To locate the share of N replaced by P that brings the band gap of BN (Fmm2) to 0.234 eV (tolerance 0.020 eV), we carried out a series of rev-vdW-DF2 calculations with Quantum ESPRESSO. Calculations are available only at the following settings: 0, 25, 50, 75 and 100 %.

We began at 0 %, which yields 3.401 eV. A value above the target at the limiting setting restricted the search to the settings on the opposite side. Accordingly, 50 % was chosen for the second run, and it gave 0.285 eV. The last step went in the right direction but not far enough, so the next run was made further on, at 75 %. It gives 0.225 eV. This lies within the tolerance of the target value, and the search therefore stops here. The exact target of 0.234 eV corresponds, by interpolation between the runs, to about 71.2 %.